Finding the share of Na replaced by K that gives Na6MnCl8 (Fm-3m) a target formation energy

We look for the share of Na replaced by K that brings the formation energy of Na6MnCl8 (Fm-3m) to -1.8335 eV/atom, allowing a deviation of 0.0010 eV/atom. Each run uses PET-OMat-S in UPET 0.3.1. Only the settings 0, 33.3, 66.7, 83.3 and 100 % are available for the runs, so the answer has to be one of these.

Starting at 33.3 %, we obtain -1.8361 eV/atom.

The first result falls short of the target. A second point is needed to see the direction, so we calculate at 66.7 % and get -1.8796 eV/atom.

The last step went the wrong way, so the next run is at 0 %, on the other side. It gives -1.8333 eV/atom.

That result is close enough to -1.8335 eV/atom, and the search stops after three runs.

For exactly -1.8335 eV/atom, interpolation between the runs gives a setting of about 2.4 %.